# Selecting one of the crystals of space group Cmm2 by its effective hole mass

Out of 11 crystals of space group Cmm2, I want one whose effective hole mass comes to 0.574 mₑ within 0.070 mₑ. The calculations use PBE in GPAW, and I do them for one candidate at a time.

The candidates and their band gaps, taken from earlier calculations, are listed below.

| candidate | band gap (eV) |
|---|---|
| MgZn2CdSe2S2 | 1.44 |
| ZrHfSn2O8 | 2.52 |
| MgCd3Se2S2 | 1.18 |
| Si2GeSnO8 | 2.11 |
| ZrHfSi2O8 | 2.92 |
| Al2Ga2SbAs3 | 0.39 |
| TaCuAg2Te2S2 | 1.42 |
| ZrHfGe2O8 | 2.29 |
| BaZrAg2Te4 | 1.29 |
| TaCu3Te2S2 | 1.25 |
| ZrHf2TiO8 | 2.52 |

For crystals of space group Cmm2, earlier results link a larger band gap to a larger effective hole mass in most cases. That guided which candidate I took. The first calculation, for Si2GeSnO8, gives an effective hole mass of 1.457 mₑ. The value lies above the target, which points to a smaller band gap. The next candidate is BaZrAg2Te4, with 1.29 eV, and it yields 0.570 mₑ. This crystal meets the criterion, so I stopped after two runs.